## A target band gap among crystals of three elements

We look for a crystal among 10 crystals of three elements whose band gap is 1.0 eV, to within 0.2 eV. Each candidate is calculated in turn, using RPBE in ABINIT. All calculations start from structures that PBEsol had already relaxed. Below, the candidates are listed with their known mean atomic mass.

| candidate | structure | mean atomic mass (u) |
|---|---|---|
| Al3SbAs2 | P3m1 | 58.76 |
| Ca3SbN | Pm-3m | 51.20 |
| Li2TiTa | Pmm2 | 60.67 |
| GeSiO3 | cubic perovskite | 29.74 |
| Mg2SiO4 | spinel | 20.10 |
| InAlN2 | R3m | 42.45 |
| PbGeO3 | cubic perovskite | 65.57 |
| Ti3Al11W2 | P4mm | 50.51 |
| Ga3InN4 | P3m1 | 47.50 |
| KAlF4 | P4/mbm | 23.68 |

The choice of candidates follows a trend seen in earlier results for crystals of three elements. In these, a higher mean atomic mass usually comes with a smaller band gap. We start with Li2TiTa. The calculation gives 0.0 eV. The target is higher than this result. A candidate with a lower mean atomic mass is therefore chosen. Ca3SbN, at 51.20 u, gives 0.4 eV. From a linear estimate through the last two points, the target lies at a mean atomic mass of about 37.00 u. InAlN2, at 42.45 u, comes closest and returns 1.0 eV. The tolerance is met by this crystal. The search took three runs in total.